**Biaxial strain in the (11-20) plane as a handle on the volume per atom of Ti5CN4 (R-3m)**

Using PBEsol in VASP 6.6.1, we vary the biaxial strain in the (11-20) plane for Ti5CN4 (R-3m) until its volume per atom comes to 9.305 Å³, within 0.020 Å³. We can run the calculations at -3, -2, -1 and 0 %, and at no other settings.

Starting at 0 %, we get 9.423 Å³.

The value so far is too high. Since stretching a crystal usually gives it more volume, the next run uses -1 %, which gives 9.294 Å³.

The result lies within the tolerance, and the search is done after two runs.

Interpolation between the runs gives about -0.91 % for exactly 9.305 Å³.